### Picking a candidate from crystals that contain cadmium with a given bulk modulus

The question is which of 12 crystals that contain cadmium has a bulk modulus of 145.0 GPa, within 3.0 GPa. The bulk modulus is calculated with PBEsol in Quantum ESPRESSO 7.5, one candidate at a time.

Earlier calculations give the following formation energies for the candidates:

| candidate | structure | formation energy (eV/atom) |
|---|---|---|
| CdHgSeS | P3m1 | -0.3689 |
| MgCd3Se2S2 | Cm | -0.7593 |
| ZnCd3Te4 | P3m1 | -0.3539 |
| Cd2HgF6 | Immm | -1.9095 |
| Mg2ZnCdO4 | Pm | -1.9382 |
| Cd6Te3Se2S | P3m1 | -0.4431 |
| HgCdTe2 | P-4m2 | -0.2421 |
| Cd3HgSeS3 | P3m1 | -0.4916 |
| Zn2CdBr4F2 | I4/mmm | -1.2611 |
| ZrTiCd2O6 | R3 | -2.3715 |
| MgCdSe2 | R3m | -0.8809 |
| Mg2Cd2Te3Se | Fmm2 | -0.6580 |

For crystals that contain cadmium, previous results suggest that the formation energy and the bulk modulus tend to move in opposite directions. So a candidate with a higher formation energy is likely to have a lower bulk modulus.

First up is Mg2ZnCdO4, with a bulk modulus of 119.3 GPa. To bring the value up, the next candidate needs a lower formation energy. That is ZrTiCd2O6, with -2.3715 eV/atom, which gives 145.5 GPa. So this crystal is the one, found after two runs.